Screening crystals that contain molybdenum for a target bulk modulus

The aim is to find, among 10 crystals that contain molybdenum, one with a bulk modulus of 299.8 GPa within 3.0 GPa. Candidates are calculated one by one using PBEsol in the unnamed code.

Values of volume per atom from earlier calculations are available for all candidates:

| candidate | structure | volume per atom (Å³) |
|---|---|---|
| NbMoSiC | P-6m2 | 13.09 |
| TiNb2Mo3 | P4/mmm | 15.97 |
| TiMoN2 | Pnnm | 9.60 |
| Zr3Mo3C2N4 | P-3m1 | 11.36 |
| AgMo3 | Pm-3n | 15.48 |
| CuPtMo2 | P4mm | 14.42 |
| WMoSi4 | Imma | 13.32 |
| NbRu4Mo | C2/m | 14.57 |
| LiTa2Mo | Heusler | 15.89 |
| Hf2TiMoN4 | I4/mmm | 10.56 |

Among crystals that contain molybdenum, a larger volume per atom has mostly gone with a lower bulk modulus in earlier results. The search uses this to decide which candidate to try.

For the first candidate, NbMoSiC, the result is 233.6 GPa.

Too low. The next choice is TiMoN2, whose volume per atom of 9.60 Å³ is smaller, and it yields 335.9 GPa.

Linear estimate for the volume per atom at the target: about 10.83 Å³. Nearest remaining candidate: Hf2TiMoN4, at 10.56 Å³, giving 300.4 GPa.

That matches the target within the tolerance, and the search stops.